This section searches 8 sheets that contain chromium for one with a net spin moment per atom of 0.679 μB within 0.010 μB. Each candidate's net spin moment per atom is calculated in turn with PBE, using the unnamed plane-wave code.

Earlier calculations give the following values of mean nearest-neighbour distance for the candidates.

```
candidate	mean nearest-neighbour distance (Å)
Cr2SiSnSe6	2.45
VCrCl2O2	2.10
Cr2InFeCl4O4	2.15
CrClO	2.11
Cr2InFeI4O4	2.28
Cr4Si2GeSnSe12	2.42
CrS2	2.35
Cr2InFeBr4O4	2.20
```

Earlier results for sheets that contain chromium show that those with a larger mean nearest-neighbour distance mostly have a smaller net spin moment per atom, and this guides the choice of candidates.

1. The search starts with Cr2SiSnSe6, which gives 0.600 μB.
2. With the value below the target, a candidate with a smaller mean nearest-neighbour distance is needed, and CrS2 (2.35 Å) gives 0.676 μB.

The result is within tolerance of the target, which identifies this as the crystal sought.